The aim is to find, among 15 crystals of four elements, one whose effective electron mass is 0.15 mₑ within 0.03 mₑ. Candidates are done one at a time, with PBEsol in GPAW. The table below gives the band gap of each candidate, taken from earlier calculations.

| candidate | band gap (eV) |
|---|---|
| K2AgSbBr6 (Fm-3m) | 0.582 |
| Ba3Nb4Pb3S16 (C2/m) | 1.440 |
| Mg3Cd5SeS7 (P3m1) | 1.113 |
| ZnCd4Se3S2 (Cm) | 0.678 |
| Al2Ga5InAs8 (Cm) | 0.388 |
| Na2PdBr3Cl (Amm2) | 0.731 |
| K2CaC2O6 (R-3m) | 4.415 |
| LaCd2SbO6 (R-3) | 1.909 |
| Hf2CoAuSn2 (R3m) | 0.797 |
| Ba3Si6N4O9 (P3) | 4.401 |
| Cu4SiGeS6 (P1) | 0.477 |
| SiGeP2O (P2_1) | 0.924 |
| BaSrZr2O6 (Pmm2) | 3.200 |
| Hg2PbSeS2 (I-4m2) | 0.502 |
| Cs2Sn2Br3Cl3 (P4mm) | 0.696 |

Earlier results on crystals of four elements give a trend. Where the band gap is larger, the effective electron mass is mostly larger. The choice of candidate follows it.

The first candidate is Ba3Si6N4O9. Its effective electron mass comes out at 0.43 mₑ. The value is too high. So the next pick is BaSrZr2O6, whose band gap is smaller, at 3.200 eV. It gives 0.57 mₑ. The rule of thumb fails for BaSrZr2O6, since the result moved away from the target. More than the band gap plays a role. The search goes on. Being above the target, this calls for a smaller band gap. Mg3Cd5SeS7, at 1.113 eV, gives 0.16 mₑ. This crystal is the one sought. No further candidates need checking.